## Which biaxial strain in the (0001) plane yields the wanted volume per atom for HgCdTe2 (P3m1)

At what biaxial strain in the (0001) plane does HgCdTe2 (P3m1) have a volume per atom of 33.8 Å³, within 0.1 Å³? PBEsol runs in GPAW are used to find out. Runs are possible only at -2, -1, 0, +1 and +2 %.

Run one: +2 %, giving 35.1 Å³. Because stretching a crystal usually gives it more volume, a value that is too high calls for a move toward +1 %. There the result is 34.6 Å³. By a linear estimate, the target lies near -0.6 %. The next run uses the nearest setting, -1 %, and returns 33.8 Å³. With 33.8 Å³, the run at -1 % meets the target. This took three runs in all.